For Al2GaIn3Te2Se4 (single layer), we want to find the strain along a shortest lattice vector under uniaxial stress at which the electron affinity comes to 4.13 eV, within 0.01 eV. We answer this with calculations using PBEsol in VASP 6.6.1. The settings available to us are limited to 0, +0.75, +1.5 and +3 %, so the search has to stay within these values.

To start, we run the calculation at 0 %. It gives 4.04 eV. A value that is too low at an extreme setting narrows the search a good deal: only the settings on one side are left. Following this, we move on to +0.75 %. The calculation gives 4.08 eV.

A linear estimate from the last two runs puts the target at about +1.69 %. The nearest setting we can use is +1.5 %, which gives 4.13 eV. Because this is within the tolerance, the search is finished after three runs.